For MnNi2Ge (Heusler), the question is which pressure yields a lattice parameter a of 5.7500 Å within 0.0050 Å. Calculations with PBE, carried out in GPAW, provide the answer. Calculations are available only at the following settings: 0, 2.5, 5, 7.5 and 10 GPa.

The first run, at 0 GPa, gives 5.8063 Å. The current value is too high, and the physics offers a clear guide here: pressure usually shortens the lattice parameters. Following this, the search turns to 5 GPa, where the value is 5.7515 Å. With the result now inside the tolerance, the search ends. It required two runs in all.